We search 11 crystals that contain lithium for one with an elastic constant C33 of 123 GPa, within 8 GPa, computing candidates one by one with MACE-MPA-0+D3(BJ) in MACE 0.3.16.

For each candidate, the volume per atom from earlier calculations is as follows.

\begin{tabular}{lrr}
\hline
candidate & structure & volume per atom (Å³) \\
\hline
Li2HfTeO6 & R3 & 10.767 \\
LiInO2 & R-3m & 10.908 \\
LiBiO3 & R-3c & 12.169 \\
Li8SnO6 & P6\_3cm & 9.944 \\
Li2TaAsO6 & R-3 & 9.779 \\
LiTaNbAgO6 & R3 & 11.697 \\
Li2TaNbO6 & R-3 & 10.777 \\
Li3NbTe3Se & R3m & 31.641 \\
Li2NiH4 & I4/mmm & 7.815 \\
KLiS2 & P6\_3/mmc & 22.058 \\
KLiO2 & P6\_3/mmc & 13.227 \\
\hline
\end{tabular}

Among crystals that contain lithium, a larger volume per atom has mostly gone with a lower elastic constant C33 in earlier results, and the search uses this as a guide. A first run on LiBiO3 yields 159 GPa. With the result too high, we turn to KLiS2, which has a larger volume per atom (22.058 Å³). Result: 47 GPa. A linear estimate based on the last two results gives a volume per atom of about 15.348 Å³. Of the remaining crystals, KLiO2 is closest at 13.227 Å³, and its result is 88 GPa. Of all the crystals tried in three runs, KLiO2 came closest, at 88 GPa. The results and the rule guiding the search point to a volume per atom between 12.169 Å³ and 13.227 Å³ for the wanted crystal, yet no untried candidate lies in that window, so the search stops without a match.